## Crystals of space group Pm screened by mean nearest-neighbour distance

Among 14 crystals of space group Pm, one is sought whose mean nearest-neighbour distance lies within 0.050 Å of 1.729 Å. Each candidate is calculated in turn with WC in SIESTA.

The mean atomic mass of each candidate is already known and is listed below.

```
candidate    mean atomic mass (u)
ZnAl6SiN8                    23.0
ZrHfCN                       73.9
K4Na4AsPCl2                  35.4
Mn3CoB4                      33.4
ZrHfGe2O8                    45.2
ZnIn6SiN8                    55.9
MgZn3O4                      35.6
ZnGa6SiN8                    39.0
Sr6CaLa7                    109.9
TiPt4Si3                    114.1
AlBSbAs                      58.6
SiC                          20.0
Y6ZnSiN8                     46.2
Zr3Ti5Si8                    46.1
```

The choice is guided by earlier results for crystals of space group Pm: in most of them, a higher mean atomic mass is accompanied by a larger mean nearest-neighbour distance.

Candidate 1: ZnGa6SiN8. Result: 1.892 Å. The result exceeds the target. The next candidate therefore has a lower mean atomic mass: Mn3CoB4 (33.4 u), which gives 1.981 Å. The result for Mn3CoB4 moved away from the target, contrary to the working rule, so the mean atomic mass is not all that counts. The search continues. Since the value lies above the target, SiC is chosen for its lower mean atomic mass of 20.0 u. Its result is 1.753 Å. The crystal sought has thus been found, and the search is complete.